# Control of effective hole mass in MoSe2 (R3m) by strain along [0001] under uniaxial stress

The task is to determine the strain along [0001] under uniaxial stress at which the effective hole mass of MoSe2 (R3m) reaches 0.91 mₑ, within 0.01 mₑ. This is addressed by calculations with HSE06+D3 in VASP 6.6.1. Calculations are available only at the following settings: -2, -1, 0, +1 and +2 %.

The search begins at −1 %, which gives 0.84 mₑ. The value is too low, and one run alone does not indicate the direction of change. A second run at 0 % gives 0.88 mₑ. Drawing a straight line through the two most recent results gives an estimate of about +0.8 %. At +1 %, the nearest setting available, the value is 0.91 mₑ. This is within the tolerance of the target, and the search ends.

The following table records all runs described above, in chronological order.

\begin{tabular}{lr}
\hline
strain (\%) & hole mass (mₑ) \\
\hline
-1 & 0.84 \\
0 & 0.88 \\
1 & 0.91 \\
\hline
\end{tabular}